Fermi velocity of crystals of space group I4mm: selection of a candidate

The question is which of 15 crystals of space group I4mm has a Fermi velocity within 0.4 ×10⁵ m/s of 4.6 ×10⁵ m/s. PBE calculations in VASP are done for one candidate at a time. Values of the volume per atom from earlier calculations are available for the candidates and are summarised below.

| candidate | volume per atom (Å³) |
|---|---|
| TiAlIr | 15.117 |
| TiAlAg | 16.578 |
| FeCoPt | 13.005 |
| VWGe | 14.734 |
| SnSb | 31.070 |
| MnFeNi | 11.087 |
| TaWMo | 16.548 |
| SnP | 22.727 |
| AlNiAg | 14.184 |
| CoNiPt | 12.662 |
| AlCoNi | 11.622 |
| VSiGe | 13.838 |
| AlWBi | 18.937 |
| CoCuRu | 12.248 |
| CuSnO2 | 16.167 |

The choice was guided by earlier results for crystals of space group I4mm, in which a larger volume per atom mostly comes with a higher Fermi velocity. For the first candidate, AlNiAg, the result is 7.1 ×10⁵ m/s. Too high a value calls for a smaller volume per atom. The next candidate, MnFeNi with 11.087 Å³, gives 2.3 ×10⁵ m/s. From the last two results, a linear estimate gives roughly 12.571 Å³ for the volume per atom. The candidate left that comes nearest is CoNiPt (12.662 Å³). It gives 3.1 ×10⁵ m/s. Because the result is too low, VSiGe is calculated next, as its volume per atom of 13.838 Å³ is larger. It gives 4.8 ×10⁵ m/s. With this result the search is complete: this crystal is the one required.